Searching crystals that contain indium for a target degree of spin polarisation near the Fermi level

Target: a degree of spin polarisation near the Fermi level of 16.38 %, within 2.00 %. The candidates are 15 crystals that contain indium. Their degree of spin polarisation near the Fermi level is calculated one by one with r2SCAN in the unnamed plane-wave code. Before these calculations, the structures had been relaxed with PBEsol. The table below gives the known mean atomic mass of each candidate.

| candidate | mean atomic mass (u) |
|---|---|
| In2Co3Ni3C2 (P-4m2) | 60.65 |
| VIn2CS (P-6m2) | 64.93 |
| In2Co3O2 (R-3m) | 62.63 |
| In2CuSnO6 (P-6m2) | 50.79 |
| GaInCuO4 (R3m) | 44.58 |
| In3Co4Au (P-6m2) | 97.15 |
| In2CoCu (P4/mmm) | 88.03 |
| In2Co3Pd3Sb2 (Pmm2) | 96.92 |
| In2Co2Au (P3m1) | 108.90 |
| In2CoNi (P4/mmm) | 86.82 |
| In2Co3Cu3Bi2 (Pmm2) | 101.50 |
| In2Co3Pd3Sn2 (Pmm2) | 96.31 |
| In2Co3Pd3Bi2 (Pmm2) | 114.37 |
| InCo2Cu (Cm) | 74.06 |
| In2Co3Te2 (R-3m) | 94.52 |

Earlier results cover crystals that contain indium. In them, a lower degree of spin polarisation near the Fermi level usually accompanies a higher mean atomic mass. That trend guides which candidate comes next. The search starts with In2Co3Ni3C2. The result is 41.53 %. That is too high. The next candidate has a higher mean atomic mass. It is In2CoNi, with a mean atomic mass of 86.82 u. It gives 19.93 %. Drawn straight through the last two results, the line meets the target near 91.12 u in mean atomic mass. In2CoCu comes nearest of the rest, at 88.03 u. The value is 27.69 %. The value for In2CoCu lies further off than before. Other things besides the mean atomic mass matter. The search proceeds. Being above the target, this result points to a crystal with a higher mean atomic mass. In2Co3Cu3Bi2, whose mean atomic mass is 101.50 u, gives 35.73 %. Against the rule of thumb, In2Co3Cu3Bi2 moved the value away from the target. The mean atomic mass does not settle everything. The search carries on. Since the value is too high, we move to a higher mean atomic mass. The candidate is In2Co3Pd3Bi2 (114.37 u), which gives 16.64 %. The match is found. The search ends here, after five runs.